At which biaxial strain in the (10-10) plane does the volume per atom of Ge3N4 (P31c) reach 12.80 Å³, within 0.03 Å³? This section answers the question with PBEsol calculations in the unnamed plane-wave code. Calculations are available only at -2, -1, 0, +1 and +2 %.

The initial run is made at 0 % and gives 12.47 Å³. So far the value is too low. It is known that stretching a crystal usually gives it more volume. The next run accordingly used +1 % and obtained 12.62 Å³. From a linear estimate through the last two points, the target lies at about +2.2 %. The next run therefore uses +2 % and gives 12.78 Å³. This satisfies the tolerance around the target 12.80 Å³, and the search concludes after three runs.